### The mean nearest-neighbour distance of Zn2GeSnO6 (R3) as a function of biaxial strain in the (0001) plane

We searched for the biaxial strain in the (0001) plane that brought the mean nearest-neighbour distance of Zn2GeSnO6 (R3) to 1.97 Å, to within 0.01 Å, using PBE calculations in VASP 6.6.1. Only a fixed set of settings was available for the simulations: -4.5, -3, -1.5 and 0 %.

The search began at −4.5 %, which gave 1.93 Å.

With the current value too low, the search drew on a basic fact: stretching a crystal usually moves its atoms apart. Following it, the next run was made at −1.5 % and gave 1.95 Å.

Since the last step had not gone far enough, a run at 0 % followed. It gave 1.97 Å.

This matched 1.97 Å closely enough, and the search was complete.